We looked for the pressure at which the minimum optical phonon frequency of ScNiSb (half-Heusler) comes to 221.92 cm⁻¹, give or take 1.00 cm⁻¹. All runs were done with PBEsol in VASP. Keep in mind that results exist only at 0, 2.5, 5, 7.5 and 10 GPa.

At 0 GPa, the first result is 204.66 cm⁻¹. At the end of the range, the first run gave a value that is too low. That leaves settings on one side only. Next is 5 GPa, which gives 219.51 cm⁻¹. Right direction, too small a step. A run further along, at 7.5 GPa, comes out at 226.28 cm⁻¹. The results for 5 GPa and 7.5 GPa bracket the target of 221.92 cm⁻¹, and there is no setting between them. Neither is within the tolerance, so the search stops without a match. The nearest result is 219.51 cm⁻¹, from 5 GPa. Connecting the two results by a straight line, the target is met at about 5.9 GPa.

Here are all the runs described above, in the order they were made.

```
pressure (GPa)	min. optical phonon at Γ (cm⁻¹)
0	204.66
5	219.51
7.5	226.28
```